Which of 12 crystals that contain nitrogen reaches a minimum direct gap of 2.5 eV, within 0.1 eV? To answer this, I computed the minimum direct gap of one candidate at a time with WC in FLEUR MaX-R8.1. The crystal structures were relaxed beforehand with PBEsol. The mean atomic mass of each candidate is already known and is listed in the table below.

| candidate | mean atomic mass (u) |
|---|---|
| ScIn2N3 (P-3m1) | 53 |
| ScAl2InN4 (P2/m) | 34 |
| HfGe5N8 (R-3m) | 47 |
| YAlN2 (P-4m2) | 36 |
| YIn2N3 (Immm) | 60 |
| Y2AlN3 (P-3m1) | 41 |
| Sc3InN4 (Pm-3m) | 38 |
| ScInN2 (I4_1/amd) | 47 |
| Si3N4 (Fd-3m) | 20 |
| Sc3AlIn2N6 (C2/m) | 40 |
| Y2ScAlN4 (R3m) | 38 |
| ZrZnAl2N4 (Pm) | 33 |

I chose candidates using a trend seen in earlier results for crystals that contain nitrogen: those with a higher mean atomic mass mostly have a smaller minimum direct gap.

1. The first candidate was Y2ScAlN4, for which I obtained a minimum direct gap of 1.1 eV.
2. That is too low. Moving to a lower mean atomic mass, I calculated Si3N4, whose mean atomic mass is 20 u, and found 3.3 eV.
3. Since the result is above the target, the next candidate was ScAl2InN4, with a higher mean atomic mass of 34 u. This gave 1.9 eV.
4. The result lies below the target, which calls for a lower mean atomic mass. I took ZrZnAl2N4, at 33 u, and its calculation gave 2.5 eV.

This crystal is therefore the one I was looking for.